My aim is a crystal among 13 films that contain selenium with an electron affinity of 3.7 eV, give or take 0.1 eV. I run PBE calculations in VASP for one candidate after another. I did not relax the structures in this step. They come from an earlier relaxation with PBEsol. The table below gives the band gap of each candidate, as known from earlier calculations.

| candidate | crystal structure | film | band gap (eV) |
|---|---|---|---|
| ZnCd2SeS2(010) | Imm2 | 18.2 Å | 1.377 |
| PdSeS(010) | P2_12_12_1 | 8.6 Å | 0.175 |
| ZnCdTeSe(11-20) | P3m1 | 6.4 Å | 1.897 |
| RbBSe3(010) | P2_1/c | 12.3 Å | 1.722 |
| Cd2SeS(11-20) | P3m1 | 4.2 Å | 2.282 |
| Pb5Te2Se2S(010) | R3m | 4.4 Å | 1.402 |
| PbSe(110) | rock salt | 17.5 Å | 0.681 |
| Cd3TeSeS(11-20) | P3m1 | 6.5 Å | 1.573 |
| SnPb4Se5(010) | R-3m | 4.3 Å | 1.336 |
| Zn2Cd2Te3Se(11-20) | – | 9 Å, Se at the surface | 1.490 |
| Pb2SeS(11-20) | R-3m | 8.5 Å | 1.183 |
| Zr3Se2O4(001) | – | 8 Å, Se at the surface | 0.842 |
| InCuSeS(11-20) | P3m1 | 8.0 Å | 0.584 |

Earlier results for films that contain selenium show that those with a larger band gap mostly have a smaller electron affinity, and I used this to guide my choice.

The first calculation, for PbSe(110), gives 3.9 eV.

Since the result is too high, I moved to Zr3Se2O4(001), whose band gap is larger at 0.842 eV. The result is 5.0 eV.

Against the rule of thumb, Zr3Se2O4(001) took the result further from the target. The band gap is clearly not the only factor, and the search goes on. Since the result is too high, I moved to ZnCdTeSe(11-20), whose band gap is larger at 1.897 eV. The result is 3.7 eV.

This crystal meets the target of 3.7 eV, and I stopped the search here.